Pressure and the density of Bi2SO2 (Pnnm)

We seek the pressure for which the calculated density of Bi2SO2 (Pnnm) equals 9.768 g/cm³ within 0.090 g/cm³. All runs use mBEEF in VASP 6.6.1. The setting can take only the values 0, 4, 8, 12 and 16 GPa, and each run uses one of these.

We begin at 0 GPa, which yields 8.495 g/cm³. Result so far: too low. Physical basis for the next step: pressure raises the density. Next setting: 4 GPa, giving 9.267 g/cm³. A linear estimate gives about 6.6 GPa. The next run uses the nearest available setting, 8 GPa, and yields 9.746 g/cm³. This agrees with the target of 9.768 g/cm³ to within the tolerance, which ends the search after three runs.